The aim is a crystal among 12 crystals that contain gallium whose minimum direct gap is 1.6 eV, within 0.1 eV. The minimum direct gap is obtained with PBEsol+D3(BJ) in GPAW for one candidate after another. The crystal structures were relaxed beforehand with PBEsol.

The table lists the known mean atomic mass of every candidate.

```
candidate     structure  mean atomic mass (u)
GaP         zinc blende                    50
GaCuSe2           I-42d                    73
AlGaInSb3          Imm2                    96
Ga2CdS4             I-4                    54
GaInAsP            Pmm2                    73
AlGaIn2S6         P-6m2                    52
GaCuS2            I-42d                    49
Ga2AsP             P3m1                    61
AlGaO3              R3c                    29
GaAlP2            P-4m2                    40
AlGa2SbAs2         Imm2                    73
Ga6SbAsP4            Cm                    62
```

Earlier data on crystals that contain gallium show that the minimum direct gap is mostly smaller where the mean atomic mass is higher. This holds for crystals that contain gallium and directs the search.

GaInAsP comes first and gives a minimum direct gap of 0.3 eV. Too low, so the search moves to a lower mean atomic mass. AlGaIn2S6, with 52 u, gives 0.4 eV. This is too low, so a crystal with a lower mean atomic mass is next: GaAlP2, at 40 u. It gives 1.6 eV. This crystal meets the target of 1.6 eV, so the search stops here.